Out of 15 crystals that contain sulfur, I want one whose density comes to 4.31 g/cm³ within 0.09 g/cm³. The calculations use MACE-MPA-0 in MACE 0.3.16, and I do them for one candidate at a time. For each candidate I already have the mean atomic mass:

| candidate | structure | mean atomic mass (u) |
|---|---|---|
| InCdS2Cl | P2/m | 65 |
| Y2GeS4 | I-4m2 | 54 |
| MnAg2SnS4 | I-42m | 65 |
| KInS2 | R-3m | 55 |
| LaS | NiAs type | 85 |
| Ba2GeTeSe2S | Pm | 95 |
| Pd4SeS7 | R3 | 61 |
| CaLu2S4 | spinel | 74 |
| Cu2H2SO | Pm | 30 |
| LiVGaS4 | Imma | 37 |
| InSbS4 | Cmmm | 61 |
| KLiSO4 | P6_3 | 20 |
| GaInS3 | P6_3/mmc | 56 |
| CsInS2 | I4/mcm | 78 |
| Be3HgTe2S2 | R3m | 68 |

Among crystals that contain sulfur, a higher mean atomic mass has mostly gone with a higher density in earlier results, so I chose the next candidate on that basis.

The first calculation, for Be3HgTe2S2, gives a density of 5.23 g/cm³. Since the result is above the target, I picked a crystal with a lower mean atomic mass: Y2GeS4, at 54 u. It gives 3.76 g/cm³. The value lies below the target, which points to a higher mean atomic mass. The next candidate is MnAg2SnS4, with 65 u, and it yields 4.49 g/cm³. That is too high, so the next candidate should have a lower mean atomic mass. I chose Pd4SeS7, whose mean atomic mass is 61 u. It gives 5.67 g/cm³. The result for Pd4SeS7 moved away from the target, against the rule of thumb, so mean atomic mass is not the only factor. I continue the search. Since the result is above the target, I picked a crystal with a lower mean atomic mass: KInS2, at 55 u. It gives 3.69 g/cm³. A linear estimate from the last two results points to a mean atomic mass near 57 u. The closest remaining crystal is GaInS3, at 56 u, which gives 4.33 g/cm³. The result meets the target value 4.31 g/cm³, so this is the crystal I was looking for.